# Which of the crystals of space group C2 has the wanted band gap

Among 10 crystals of space group C2, a crystal with a band gap of 3.49 eV, within 0.09 eV, is sought. Each band gap comes from a PBEsol calculation in VASP, done one candidate after another.

From earlier calculations, the mean nearest-neighbour distance is known for every candidate:

```
candidate      mean nearest-neighbour distance (Å)
YSc2In3N6                                    2.271
AlCuAs2P2                                    2.326
Tl2Fe2Ni2TeS3                                2.424
LiV2BiO7                                     1.788
Ti2VCN2                                      2.046
ScIn3Bi2N6                                   2.304
Cd4P6ICl                                     2.415
CaZrTa2O8                                    1.960
Al2Ga2SbAs3                                  2.480
HfTi                                         2.860
```

Among crystals of space group C2, a larger mean nearest-neighbour distance has mostly gone with a smaller band gap in earlier results. The search uses this as a guide.

First, YSc2In3N6 is calculated, giving 1.62 eV.

CaZrTa2O8 follows, as its mean nearest-neighbour distance of 1.960 Å is smaller and the last result was too low. The result is 3.53 eV.

That value lies within the tolerance, and the search among crystals ends here after two runs.